# Screening crystals of space group Cm for a target formation energy

Which of 10 crystals of space group Cm has a formation energy of -0.685 eV/atom, within 0.040 eV/atom? To answer this, the formation energy of one candidate after another is calculated with HSE06 in VASP 6.6.1.

The volume per atom of each candidate is already known from earlier calculations and is listed in the table below.

```
candidate       volume per atom (Å³)
Na2ZnSnSe3S                   25.530
Na2CdSnSe3S                   29.737
LaY2Al3O9                     12.141
AlCdAgTe3                     32.350
Sc3Al4GaN8                    11.881
Ga4Te2SeS3                    26.976
Ag2HgSiTe3O                   28.802
AlGa2Cd3As3Se3                25.578
Ge2Bi2Te5                     32.987
ZnIn2Se3S                     26.785
```

In earlier results for crystals of space group Cm, candidates with a larger volume per atom have mostly had a higher formation energy. This is used here to narrow the choice.

1. Starting with ZnIn2Se3S, we obtain -0.734 eV/atom.
2. Since the last result is too low, Ga4Te2SeS3 is chosen next for its larger volume per atom of 26.976 Å³. The calculation gives -0.664 eV/atom.

The result falls within the tolerance, so this crystal is the one sought, found after two runs.